Screening films that contain silicon by work function

The aim is to identify, among 10 films that contain silicon, a crystal with a work function of 4.0 eV within 0.1 eV, calculating the work function of one candidate after another with PBE in the unnamed plane-wave code.

For each candidate the mean nearest-neighbour distance is already known from earlier calculations, and these values are collected in the following table.

| candidate | crystal structure | film | mean nearest-neighbour distance (Å) |
|---|---|---|---|
| PdPt5Si3(100) | C2 | 18.4 Å | 2.4505 |
| W2MoSi6(001) | C2/m | 13.4 Å | 2.5582 |
| TaWSi2Ge2(100) | C2/m | 4.1 Å | 2.5628 |
| Nb3WSi8(010) | Immm | 12.2 Å | 2.5798 |
| Si2GeC(11-20) | R3m | 6.9 Å | 2.0085 |
| Ti2CuSi(010) | – | 7 Å, Cu at the surface | 2.4642 |
| Ni6MoSi6(10-11) | P6/mmm | 11.0 Å | 2.3429 |
| Si5GeC2(010) | Cm | 7.1 Å | 1.8927 |
| Zr3VRu3Si2(10-10) | P-62m | 17.2 Å | 2.5954 |
| Cr2Ni5Mo3Si5(110) | – | 10 Å, Cr at the surface | 2.3543 |

Earlier results for films that contain silicon show that those with a larger mean nearest-neighbour distance mostly have a smaller work function, and this guides the choice of candidates. The calculation for Zr3VRu3Si2(10-10), the first candidate, yields a work function of 3.5 eV. The value is too low, which points to a smaller mean nearest-neighbour distance. The next choice, Ni6MoSi6(10-11) at 2.3429 Å, yields 4.9 eV. The last two results, taken on a straight line, point to a mean nearest-neighbour distance of about 2.5052 Å, so Ti2CuSi(010) is chosen, whose mean nearest-neighbour distance of 2.4642 Å is closest among those left. It gives 4.0 eV. The result lies within the allowed deviation from the target, and this crystal ends the search.